Finding the strain along [0001] under uniaxial stress at which ZnS (P6_3mc) reaches a target maximum zone-centre phonon frequency without LO shift

To find the strain along [0001] under uniaxial stress that brings the maximum zone-centre phonon frequency without LO shift of ZnS (P6_3mc) to 326 cm⁻¹ (tolerance 1 cm⁻¹), we ran a series of r2SCAN calculations in the unnamed code. Only the settings 0, +1.5, +3 and +4.5 % are accessible in the present set of runs.

We started at +1.5 %, which gives 337 cm⁻¹. The value exceeds the target, and with a single run the direction is unknown. At 0 %, a second calculation gives 342 cm⁻¹. A straight line through the last two runs reaches the target at about +4.8 %. The nearest available setting, +4.5 %, gives 326 cm⁻¹. No further settings were tried, as this value falls within the tolerance. The search thus required three runs.